# Finding the pressure that gives Na3Sb (P6_3/mmc) a chosen lattice parameter a

At what pressure does the lattice parameter a of Na3Sb (P6_3/mmc) reach 5.2290 Å, to within 0.0050 Å? We answer this with calculations using r2SCAN in GPAW 26.7.0. The choice is restricted to 0, 0.5, 1 and 1.5 GPa, since these are the only settings at which a run can be made.

Our first calculation is made at 0 GPa. It gives 5.3292 Å. So far the value is too high. Physics gives a clear hint here: pressure usually shortens the lattice parameters. Following that hint, we move to 1 GPa and obtain 5.2571 Å. By a straight-line estimate from the two latest runs, we need about 1.39 GPa. The closest setting is 1.5 GPa, which gives 5.2256 Å. The search is finished, since this value is close enough to 5.2290 Å. It took three runs.